This section searches 12 crystals of space group Pmm2 for a density of states near the Fermi level of 0.34 states/eV per atom within 0.01 states/eV per atom, calculating one candidate at a time with PBE in GPAW. The structures used here are those obtained earlier by relaxation with LDA. The following table lists the candidates together with the mean atomic mass of each, already known.

\begin{tabular}{lr}
\hline
candidate & mean atomic mass (u) \\
\hline
Cu3Au3Sb2 & 128 \\
HfTiTa2Si4 & 88 \\
Zr2HfTiSi4 & 65 \\
HfTiW2Si4 & 88 \\
HfTa2NbSi4 & 93 \\
In3Cu3Sb2 & 97 \\
Cu3Pd3Sb2 & 94 \\
ZrTa3Si4 & 93 \\
ZrTi3Si4 & 43 \\
Zn2PdRu & 85 \\
Cu3Ag3Sb2 & 95 \\
Ni3Cu3Sb2 & 76 \\
\hline
\end{tabular}

The selection relies on a trend found earlier for crystals of space group Pmm2: a higher mean atomic mass mostly accompanies a lower density of states near the Fermi level.

The first calculation, for Cu3Pd3Sb2, yields a density of states near the Fermi level of 0.38 states/eV per atom. The value lies above the target. Choosing a higher mean atomic mass, the next candidate is In3Cu3Sb2 at 97 u, giving 0.43 states/eV per atom. Against the expected tendency, In3Cu3Sb2 lies further from the target than the previous candidate. The mean atomic mass is thus not the only factor, and the search goes on. Being above the target, the result points to a crystal with a higher mean atomic mass. For Cu3Au3Sb2, with 128 u, the calculation gives 0.34 states/eV per atom. The crystal thus meets the target of 0.34 states/eV per atom, and no further candidate is examined.